### Search for the strain along [11-20] under uniaxial stress that gives Hf3CrMo2N6 (P3m1) a target density

Target: a density of 11.463 g/cm³ for Hf3CrMo2N6 (P3m1), within 0.010 g/cm³, reached by adjusting the strain along [11-20] under uniaxial stress. Each run is a PBEsol calculation in the unnamed plane-wave code. No settings other than -2, -1, 0, +1 and +2 % are available for runs.

The first run is made at 0 %. Result: 11.330 g/cm³. So far the result is too low. It is known that stretching a crystal usually lowers its density. The next setting was therefore -2 %, which gave 11.464 g/cm³. The target is met at -2 %, with 11.464 g/cm³, after two runs. Interpolation between runs puts exactly 11.463 g/cm³ at about -1.99 %.